The question here is at which biaxial strain in the (001) plane the static permittivity of LiInO2 (I4_1/amd) reaches 23.14, within 0.20. We answer it with PBEsol calculations in VASP 6.6.1. Runs can be done at 0, +1.2, +2.4 and +3.6 %, but not at any setting in between or beyond.

The first run, at +2.4 %, gives 25.63. Since the result is too high and the direction is not yet known, we make a second run at 0 %. The result is 23.14. This lies within the tolerance, and we stop here after two runs.